## A crystal with the chosen minimum direct gap among crystals that contain zinc

I am looking for a crystal among 12 crystals that contain zinc whose minimum direct gap is 1.59 eV, within 0.07 eV. Each candidate is calculated in turn with HSE06@PBE in GPAW. The crystal structures had been relaxed with r2SCAN before these calculations. Here is the mean atomic mass of each candidate, known beforehand.

```
candidate	mean atomic mass (u)
Mg3Zn2Cd3Te8 (Pm)	97.61
MgZnSe2 (Cm)	61.91
MgZnSe2 (P3m1)	61.91
ZnGe2O3 (C2/m)	43.11
ZnSnAsP (Cc)	72.50
Na4ZnAsP (R3m)	37.61
CaZn2CdO4 (P3m1)	43.41
Zn4CdTe4Se (R3m)	96.33
ZnCd3PbTe4Se (C222)	119.92
ZnPbTeSe (P3m1)	119.79
Zn3CdTeSeS2 (Cm)	72.41
Zn7CdO8 (P3m1)	43.63
```

The choice is guided by earlier results for crystals that contain zinc. In these, crystals with a higher mean atomic mass mostly have a smaller minimum direct gap.

Starting with Mg3Zn2Cd3Te8, the minimum direct gap is 1.90 eV. Too high, so I pick ZnPbTeSe, whose mean atomic mass is higher at 119.79 u. Its result is 1.56 eV. That matches the target of 1.59 eV, and the search stops after two runs.